The band gap of crystals that contain sodium and how to select by it

In this exercise we search among 10 crystals that contain sodium for one whose band gap is 1.866 eV within 0.200 eV. Each candidate is calculated in turn with BLYP in VASP 6.6.1. The calculations were done on structures relaxed beforehand with a separate method, PBEsol.

For each candidate we already know the mean atomic mass, as shown in the following table.

```
candidate      structure  mean atomic mass (u)
NaAuRe2O8            I-4                 60.03
NaLiCl2           P4/mmm                 25.21
Na3LiCl4           Pm-3m                 27.21
Na2Ag2Sb4Se7S         Cm                 83.35
NaBiO3               R-3                 55.99
NaLiIn2Se4        C222_1                 71.93
Na5BrCl4            R-3m                 33.67
NaLiGa2Se4        C222_1                 60.66
NaAg3Sb4Se7S         R3m                 88.66
NaLiAl2Se4        C222_1                 49.97
```

Earlier results for crystals that contain sodium show that mean atomic mass and band gap mostly move in opposite directions, so that a higher mean atomic mass tends to go with a smaller value of band gap. We use this to guide the choice among the candidates.

We start with NaLiCl2, for which the calculation gives 5.737 eV. We are above the target and therefore move to a higher mean atomic mass. For NaLiIn2Se4, at 71.93 u, we find 1.512 eV. A straight line through the last two results puts the target at a mean atomic mass of about 68.02 u. Of the candidates left, NaLiGa2Se4 comes nearest with 60.66 u, and it gives 1.940 eV. We have therefore found the crystal we were looking for, after three runs in total.